Dependence of the minimum direct gap of BaSn2PbO6 (Amm2) on the biaxial strain in the (100) plane

Calculations with r2SCAN, performed in GPAW 26.7.0, are used to find the biaxial strain in the (100) plane at which BaSn2PbO6 (Amm2) has a minimum direct gap of 3.138 eV, allowing a deviation of 0.040 eV. Calculations are available only at the settings -4.5, -3, -1.5 and 0 %.

Starting at 0 %, the calculation produces 2.583 eV. The result of the first run, made at an end of the range, is too low. Only settings on one side are left, and -3 % comes next, giving 3.039 eV. A further step in the same direction is needed, as the target was not yet reached. At -4.5 %, the result is 3.260 eV. Although the target of 3.138 eV lies between the results for -4.5 % and -3 %, which are adjacent settings, neither result is within the tolerance. Of the two, -3 % comes closest, giving 3.039 eV. Interpolating linearly between them, the target would be reached at about -3.7 %.